We search for the biaxial strain in the (111) plane that brings the strain normal to the plane of LaAlO3 (cubic perovskite) to −0.8 %, with a tolerance of 0.1 %. Each run uses r2SCAN in the unnamed plane-wave code. The calculations can be set up for the following settings and no others: -2, -1, +1 and +2 %.

The first run, at −1 %, gives 0.5 %.

The value so far is too high. Since a crystal that is stretched in a plane usually gets thinner across it, the next run uses +2 %. It gives −0.9 %.

The result lies within the tolerance, and the target of −0.8 % is met after two runs.